The target is an energy above the undeformed crystal of 3.1 meV/atom for CdS (zinc blende), within 0.2 meV/atom, and the setting to find is the shear strain ε_xy. The runs used PBEsol in the unnamed code. The available settings for runs are +0.29, +0.57, +0.86, +1.14, +1.43, +1.71 and +2 %, and no others.

Run one, at +1.71 %: 2.4 meV/atom. The value so far is too low. Since the energy rises as the crystal is deformed further, the next run was +2 %, which gave 3.2 meV/atom. This meets the target of 3.1 meV/atom within the tolerance, and the search stops after two runs.